This search looks for the share of S replaced by O at which BaS (rock salt) has a Young's modulus of 77.0 GPa, within 2.0 GPa. Each run uses PBEsol in VASP 6.6.1. Runs are available only at 0, 25, 50, 75 and 100 %.

The first setting is 75 %. It gives 85.6 GPa.

This is above the target. A second run at 50 % is needed to see the trend. It gives 76.8 GPa.

This value lies close enough to the target of 77.0 GPa. The search is complete.